One candidate at a time, r2SCAN calculations in VASP 6.6.1 are used to find which of 15 crystals of space group P1 reaches a formation energy of -2.704 eV/atom, to within 0.100 eV/atom. Earlier calculations give the volume per atom of all candidates. They are collected in the following table.

| candidate | volume per atom (Å³) |
|---|---|
| ZrGe2S2O4 | 17.5 |
| Al2In2SbAs2P | 26.2 |
| NaLiY2S4 | 21.3 |
| CuAg2HgAs2S6 | 21.2 |
| ScAl4GaIn2O12 | 11.0 |
| Sc2TaNbO8 | 11.8 |
| Hf2Sn2Te3Se4S | 35.5 |
| Zr3WO8 | 11.5 |
| Al3InP2O10 | 10.3 |
| Be2SiGeAs2P2 | 18.2 |
| Cd2GeSnAsP3 | 24.7 |
| MgZn3Si2Ge2O12 | 11.2 |
| Mg2InCuSe4 | 25.4 |
| AlGaAsN | 16.4 |
| CaMgGe4O10 | 11.0 |

Among crystals of space group P1, earlier results indicate that a larger volume per atom mostly goes with a higher formation energy. The choice of candidates was guided by this.

First run, Hf2Sn2Te3Se4S: formation energy -0.634 eV/atom. This is too high, so a crystal with a smaller volume per atom is taken next: NaLiY2S4, with 21.3 Å³. It gives -2.118 eV/atom. A straight line through the last two results puts the target at a volume per atom of about 15.7 Å³. Of those left, AlGaAsN comes nearest (16.4 Å³) and gives -0.421 eV/atom. The result for AlGaAsN moved away from the target, against the rule of thumb. The volume per atom is therefore not all that counts. The search is continued. To bring the value down, ScAl4GaIn2O12 is calculated (volume per atom 11.0 Å³, smaller): -2.725 eV/atom. This matches the target within the tolerance, and the search ends with this crystal.